The aim is to find, among 9 crystals that contain selenium, a crystal whose density is 4.949 g/cm³ within 0.100 g/cm³. Each candidate is calculated in turn with PBE in VASP. Known for all candidates is the mean atomic mass, listed here:

```
candidate	structure	mean atomic mass (u)
Ga2SeS3	I4/mmm	52.43
ZnCd2Se2S	P6/mmm	80.03
Mg3SeO	Pm-3m	33.58
LaPSe4	F-43m	80.96
AsSe2	fluorite	77.62
As3Se2	R-3c	76.54
Si3Bi2TeSe2	P1	98.47
Sb3Se	Cu3Au type	111.06
ZnBe3Se4	Pmm2	51.04
```

For crystals that contain selenium, earlier results show that the density is mostly higher when the mean atomic mass is higher, so the next candidate is chosen with that in mind.

The first calculation, for ZnCd2Se2S, gives 3.718 g/cm³. The result is too low. Next is Si3Bi2TeSe2, whose mean atomic mass is higher at 98.47 u, and it gives 6.224 g/cm³. By a straight line through the last two results, the target lies at a mean atomic mass of roughly 89.09 u. Next is LaPSe4 (80.96 u), with a result of 6.018 g/cm³. After three runs, the search ends without a match. The results and the search rule point to a mean atomic mass between 80.03 u and 80.96 u, and none of the remaining untried candidates lies in that range. The closest was LaPSe4, with 6.018 g/cm³.